**Search over strain along [001] under uniaxial stress for a target transverse strain in Zn3Ni3Au2 (P-4m2)**

This report covers a search for the strain along [001] under uniaxial stress that gives Zn3Ni3Au2 (P-4m2) a transverse strain of 0.27 % within 0.06 %, based on PBEsol calculations in SIESTA. Runs can only be made at the following settings: -1.5, -0.75, +0.75 and +1.5 %.

At -1.5 %, the first calculation yields 0.65 %.

The result so far is too high, and a crystal that is stretched in one direction usually shrinks across it. On that basis the search continues with -0.75 %, which returns 0.28 %. This agrees with the target within tolerance, which ends the search.